### Locating a target work function among films that contain antimony

Which of 12 films that contain antimony has a work function of 3.86 eV, within 0.09 eV? The work function is calculated with r2SCAN+rVV10 in the unnamed plane-wave code for one candidate at a time. Previous calculations provide the mean nearest-neighbour distance for all candidates.

```
candidate           crystal structure                     film  mean nearest-neighbour distance (Å)
ThSb(001)                   rock salt                   15.7 Å                                3.126
NiSb2(010)                       Pnnm                   12.5 Å                                2.500
Ca3Ag3SbAs2(10-10)              P-62m                   12.5 Å                                2.785
Th2SnSb(001)                        –  13 Å, Sn at the surface                                3.139
BaSrCa2Sb2O(100)                 I4mm                   12.0 Å                                2.759
In2AuSb3(010)                    Imm2                    7.0 Å                                2.762
Th2BiSb(001)                        –  13 Å, Bi at the surface                                3.167
InCu2Sb(11-20)                  P-6m2                    8.4 Å                                2.564
Rb2SbCl6(111)                   Fm-3m                    5.8 Å                                2.711
Sr2Ca2BiSbO(100)                 I4mm                   11.9 Å                                2.739
SbO2(001)                        C2/c                    3.9 Å                                1.920
Th2SbAs(001)                        –  13 Å, As at the surface                                3.052
```

The choice of candidates rests on earlier results for films that contain antimony: in these, a larger mean nearest-neighbour distance usually comes with a smaller work function.

The first candidate is SbO2(001), whose work function comes out as 6.25 eV.

The value exceeds the target, so the search moves to a larger mean nearest-neighbour distance, taking Rb2SbCl6(111) (2.711 Å). Its result is 5.21 eV.

Since the value is too high, Th2SnSb(001) is chosen next for its larger mean nearest-neighbour distance of 3.139 Å. It yields 3.92 eV.

This crystal meets the target, and the search ends after three runs.